The search covers 9 crystals that contain cadmium. For each candidate, MACE calculates the formation energy with MACE-MPA-0. The target is −1.71 eV/atom, with a tolerance of 0.05 eV/atom. Earlier calculations give the mean nearest-neighbour distance for every candidate. They are listed below.

```
candidate     structure  mean nearest-neighbour distance (Å)
YCd4SbS2O2       P4/mmm                               2.4747
ZnAlGa3CdO8          Cm                               1.9255
BaCd3Se4          Pm-3m                               3.0289
MnCd5Te4Se2          Cm                               2.7109
Mg2ZnCd2CuO6         Cm                               2.0216
HfCdCu2O4         P-3m1                               1.8984
CdHg4S5           I-4m2                               2.5919
Cd4SiSnO8          P2/m                               2.0589
MgZn2CdO4           R3m                               2.0157
```

Earlier results cover crystals that contain cadmium. They show that a larger mean nearest-neighbour distance mostly comes with a higher formation energy. The workflow uses this to pick candidates.

The first calculation is for ZnAlGa3CdO8. The formation energy is −1.94 eV/atom. The value falls short of the target. A crystal with a larger mean nearest-neighbour distance is chosen next: Cd4SiSnO8, at 2.0589 Å. It gives −1.61 eV/atom. A linear estimate from the last two results points to a mean nearest-neighbour distance of about 2.0185 Å. The closest remaining candidate is MgZn2CdO4, with 2.0157 Å. Its result is −1.72 eV/atom. The sought crystal has been found. No further candidates are checked.